The aim of this search is a formation energy of -0.510 eV/atom within 0.100 eV/atom among 12 crystals that contain niobium. The formation energy of each candidate was calculated individually with SevenNet-l3i5 in SevenNet 0.13.0.

From earlier calculations, I have the following values of mean nearest-neighbour distance for the candidates.

| candidate | mean nearest-neighbour distance (Å) |
|---|---|
| TaNb5S4O4 (Pm) | 2.2370 |
| ZrHfTiNbO8 (P2) | 2.0163 |
| NbCu3S4 (P-43m) | 2.3434 |
| NbBiO4 (I-4m2) | 2.0602 |
| TiNb2CN2 (P3m1) | 2.1782 |
| HfTiNb2Si8 (Amm2) | 2.5320 |
| BaZrNbPbO6 (Pmm2) | 2.2063 |
| TaNb2In (P2/c) | 2.7864 |
| NbRuPb2O6 (P4/mmm) | 2.1572 |
| KNbO3 (P4mm) | 2.1190 |
| Ta3Nb3AlPt (R3) | 2.6686 |
| NbRu (CsCl type) | 2.7597 |

To choose among the candidates, I relied on earlier results for crystals that contain niobium: in these, the formation energy is mostly higher where the mean nearest-neighbour distance is larger.

The formation energy of BaZrNbPbO6, the first candidate, is -2.558 eV/atom.

The value is below the target. Moving to a larger mean nearest-neighbour distance, I calculated TaNb2In, whose mean nearest-neighbour distance is 2.7864 Å, and found 0.244 eV/atom.

A straight line through the last two results puts the target at a mean nearest-neighbour distance of about 2.6303 Å. Of the remaining candidates, Ta3Nb3AlPt comes nearest (2.6686 Å), and it gives -0.262 eV/atom.

A linear estimate from the last two points gives a mean nearest-neighbour distance of about 2.6109 Å, so I chose HfTiNb2Si8, whose mean nearest-neighbour distance of 2.5320 Å is the nearest among the remaining candidates. This gives -0.535 eV/atom.

That is within the tolerance of the target, and I stopped the search at this crystal.